Question: at which biaxial strain in its plane does the electron affinity of ZnWO4 (single layer) reach 3.69 eV, within 0.01 eV? Calculations with HSE06 in VASP 6.6.1 are used to answer it. Relaxation of the crystal structures had been carried out with PBEsol beforehand. Runs are available only at -1, 0, +1 and +2 %.

The first run, at 0 %, gives 3.74 eV.

Too high. With only one point the direction is unclear, so −1 % was tried next, giving 3.69 eV. This lies within tolerance of the target of 3.69 eV, and the search ends after two runs.